### Search of crystals that contain potassium by effective electron mass

Which of 13 crystals that contain potassium has an effective electron mass of 0.260 mₑ, within 0.030 mₑ? The effective electron mass is calculated for one candidate at a time, with r2SCAN in VASP. We already have the band gap of each candidate from earlier calculations. They are listed below.

| candidate | structure | band gap (eV) |
|---|---|---|
| CsKAgSbCl6 | F-43m | 1.58 |
| KNaTa2O6 | R3 | 4.96 |
| KMgAs | P4/nmm | 1.79 |
| K4CdSb2 | R-3m | 1.15 |
| K2La2Si3O10 | I4/mmm | 3.30 |
| KAgO | I4/mmm | 1.88 |
| RbKH2 | P4/mmm | 3.25 |
| KZnF3 | cubic perovskite | 4.58 |
| K4ZnHgCl8 | Pm | 3.54 |
| CsKGe2I6 | R3m | 1.17 |
| KTlO | C2/m | 1.50 |
| KAgI2 | P-3m1 | 2.84 |
| KLaHfO4 | P4/nmm | 3.90 |

For crystals that contain potassium, those with a larger band gap mostly have a larger effective electron mass. This guides the choice. The first candidate is CsKAgSbCl6. Its effective electron mass comes out as 0.362 mₑ. The result is above the target. We pick a crystal with a smaller band gap. This is KTlO, at 1.50 eV. It gives 0.411 mₑ. This is further from the target, not closer. So the band gap is not the only factor. We go on with the search after KTlO. Because the result was too high, the search turned to a smaller band gap. CsKGe2I6, with a band gap of 1.17 eV, gave 0.312 mₑ. Too high. Next is K4CdSb2, whose band gap is smaller (1.15 eV). The result is 0.247 mₑ. This crystal fits. The search stops here.